Our target is a maximum zone-centre phonon frequency without LO shift of 1314 cm⁻¹, with a tolerance of 10 cm⁻¹, somewhere among 13 crystals of space group R-3. We calculate the candidates one by one with SevenNet-l3i5 in SevenNet 0.13.0. Earlier calculations have already provided the volume per atom of these candidates. They are listed here.

| candidate | volume per atom (Å³) |
|---|---|
| ScAlIn2O6 | 11.572 |
| Al3GaS6 | 18.470 |
| InCuC2O6 | 10.718 |
| La2MgSiO6 | 11.375 |
| MnSnO3 | 12.571 |
| La2AlBiO6 | 14.106 |
| NbCu2BiO6 | 13.067 |
| La2CrNiO6 | 12.051 |
| Al3GaSe6 | 22.181 |
| La2TiGaO6 | 12.329 |
| La2CuSnO6 | 13.341 |
| Sc4Ti3O12 | 10.951 |
| La2SnPbO6 | 16.604 |

For crystals of space group R-3, earlier results suggest that the maximum zone-centre phonon frequency without LO shift is mostly lower when the volume per atom is larger. The choice of candidates follows this trend.

Our first calculation, for Al3GaS6, gives a maximum zone-centre phonon frequency without LO shift of 418 cm⁻¹. The target lies above this result, so the search continues with InCuC2O6, which has a smaller volume per atom of 10.718 Å³. It yields 1307 cm⁻¹. InCuC2O6 meets the target with 1307 cm⁻¹, after two runs.